The task is to find a crystal with an electron affinity of 4.62 eV, within 0.07 eV, among 9 single layers. Each candidate is calculated separately with rev-vdW-DF2 in VASP.

The table below lists the band gap of each candidate, as known from earlier calculations.

```
candidate  band gap (eV)
PdPt3S8              1.2
FeCl3                0.2
WS3                  1.1
MoBr2O2              1.1
MnSnP2S6             1.1
Pt2Se3S              1.4
BaSn2PbF8            4.3
ZnPS3                2.1
AgNO2                1.2
```

Among single layers, a larger band gap has in earlier results mostly gone together with a smaller electron affinity. The search draws on this tendency. We begin with WS3, which gives 4.86 eV. The next candidate, PdPt3S8, has a larger band gap of 1.2 eV, since the last result was too high. It gives 5.28 eV. Against the rule of thumb, PdPt3S8 lies further from the target than before. The band gap is therefore not the only influence. The search goes on. Since the value is too high, the next candidate should have a larger band gap. For Pt2Se3S (1.4 eV), the result is 4.63 eV. With this result the target is met within the tolerance. This crystal is the answer, and the search took three runs.